**Finding the strain along [001] under uniaxial stress that gives In3Cu4Sn (Pmm2) the transverse strain we want**

Suppose we want the transverse strain of In3Cu4Sn (Pmm2) to be -0.447 %, give or take 0.090 %. What strain along [001] under uniaxial stress is needed? Calculations with r2SCAN, using VASP, will tell us. You cannot pick any setting you like, though. A run can be carried out at -2.4, -1.2, +1.2 and +2.4 % only.

At -1.2 %, the first run comes out at 0.454 %. So far the value is too high. Since a crystal that is stretched in one direction usually shrinks across it, the next setting to try is +2.4 %, which gives -0.785 %. A linear estimate from the last two runs points to about +1.4 %. The nearest setting we can use is +1.2 %, and it gives -0.403 %. That is close enough to the target of -0.447 %, and we can stop.

The runs discussed above are collected in the table below, in the order in which they were carried out.

```
strain (%)  transverse strain (%)
-1.2                        0.454
2.4                        -0.785
1.2                        -0.403
```